**Screening crystals that contain chromium for a target longitudinal speed of sound**

Among 9 crystals that contain chromium, which one has a longitudinal speed of sound equal to 8.013 km/s, to within 0.090 km/s? We answer this by calculating the longitudinal speed of sound of candidates in turn, using PET-OMat-S in UPET.

For each candidate the volume per atom has been calculated before, and the values are listed in the table.

```json
[
  {"candidate": "Cr6GeSn", "structure": "P-3m1", "volume per atom (Å³)": 13.3},
  {"candidate": "CrMoN2", "structure": "P-3m1", "volume per atom (Å³)": 9.3},
  {"candidate": "CrW4MoN6", "structure": "P1", "volume per atom (Å³)": 10.0},
  {"candidate": "TaV4CrO12", "structure": "Cmmm", "volume per atom (Å³)": 10.7},
  {"candidate": "Eu2MnCrSb4", "structure": "Imm2", "volume per atom (Å³)": 26.3},
  {"candidate": "Sr2MnCrO6", "structure": "P4/mmm", "volume per atom (Å³)": 11.6},
  {"candidate": "Cr7W", "structure": "P2/m", "volume per atom (Å³)": 12.3},
  {"candidate": "CrW2MoN4", "structure": "P3m1", "volume per atom (Å³)": 9.8},
  {"candidate": "Hf5TiCr2N8", "structure": "I4/mmm", "volume per atom (Å³)": 10.9}
]
```

In earlier results for crystals that contain chromium, those with a larger volume per atom have mostly had a lower longitudinal speed of sound, so we choose candidates with this in mind.

Take Hf5TiCr2N8 first. Its calculated longitudinal speed of sound is 6.219 km/s. Too low, so a smaller volume per atom is wanted. We take CrMoN2 (9.3 Å³), which yields 8.060 km/s. So this is the crystal we were seeking, and no further candidates need be examined.